# Searching elemental crystals for a given shear modulus

Target: a shear modulus of 557.0 GPa, with a tolerance of 20.0 GPa, from a pool of 9 elemental crystals. We calculate candidates one by one with SCC-DFTB in DFTB+ 25.1.

For each candidate, the volume per atom is already known from earlier calculations, as listed here.

| candidate | structure | volume per atom (Å³) |
|---|---|---|
| Si | P6_3/mmc | 20.368 |
| Si | R-3 | 18.165 |
| Si | C2/m | 21.216 |
| C | R-3 | 5.634 |
| Si | Cmcm | 21.989 |
| C | P6_3/mmc | 5.643 |
| Si | diamond | 20.340 |
| C | Ia-3 | 5.601 |
| C | P4_32_12 | 5.628 |

We can use what is known for elemental crystals. In earlier results, those with a larger volume per atom mostly had a lower shear modulus, so that is how we pick. For C (Ia-3), the first candidate, the shear modulus is 587.8 GPa. Too high, which points to a larger volume per atom. C (R-3), at 5.634 Å³, gives 556.5 GPa. This is the crystal we were after, found after two runs.